The aim was to find the biaxial strain in the (0001) plane at which the volume per atom of TiTaN2 (P3m1) reached 12.49 Å³, within 0.02 Å³. Calculations with PET-MAD-S 1.6 in UPET 0.3.1 were used to answer this. Runs were possible only at the following settings: 0, +0.8, +1.6 and +2.4 %.

The search began at 0 %, which gave 12.39 Å³. The current value was too low, and stretching a crystal usually gives it more volume. Accordingly, +0.8 % was chosen as the next setting. Its run gave 12.50 Å³. With the result within the tolerance around the target of 12.49 Å³, the search was complete after two runs. Between the runs made, the value of exactly 12.49 Å³ corresponded to about +0.727 %.